Calculations with MACE-MPA-0 in MACE 0.3.16 were used to determine the share of Se replaced by S at which CdCu2SnSe4 (I-42m) attains a lattice parameter c of 11.5592 Å, within 0.0300 Å. Within this study, runs can be made at 0, 25, 50, 75 and 100 % and at no other setting.

We started at 50 %, which gives 11.3424 Å.

To establish a direction after this too-low value, we calculated at 0 %, obtaining 11.6305 Å.

The runs at 0 % and 50 % bracket the target. An intermediate run at 25 % gives 11.4748 Å.

No setting reached the target of 11.5592 Å. The neighbouring settings 0 % and 25 % bracket it, but neither result lies within the tolerance. The closest is 0 %, with 11.6305 Å, and linear interpolation between the two results places the target at about 11 %.